Target: a formation energy of -0.458 eV/atom, within 0.080 eV/atom. Candidates: 11 crystals of space group I4_1/amd. Each is calculated in turn with PBE in VASP 6.6.1. The following table gives each candidate with its mean atomic mass, known beforehand.

```
candidate    mean atomic mass (u)
LaNO4                        36.2
V2ZnO4                       33.0
TiMnCuAs                     60.3
MnCu2P                       53.3
NaBiO2                       66.0
CaFe2Te4                     94.6
LuFe9Ge2                     68.6
SnSiO4                       35.1
YBiO4                        60.3
MnCuPdGe                     74.4
La2Co2Pt4P3                 115.4
```

For crystals of space group I4_1/amd, earlier results link the mean atomic mass to the formation energy. A higher mean atomic mass mostly means a higher formation energy. Candidates are chosen accordingly.

LaNO4 is calculated first. It gives -1.402 eV/atom.

Since the value is too low, LuFe9Ge2 follows. Its mean atomic mass of 68.6 u is higher. The calculation gives -0.117 eV/atom.

The value lies above the target. So the next candidate should have a lower mean atomic mass. MnCu2P is chosen, at 53.3 u. Its result is -0.199 eV/atom.

Outcome: no crystal found. Range expected for the mean atomic mass: 36.2 u to 53.3 u. This range follows from the results so far and the search rule. No untried candidate lies within it. Closest result: -0.199 eV/atom, obtained for MnCu2P. Runs made in total: three runs.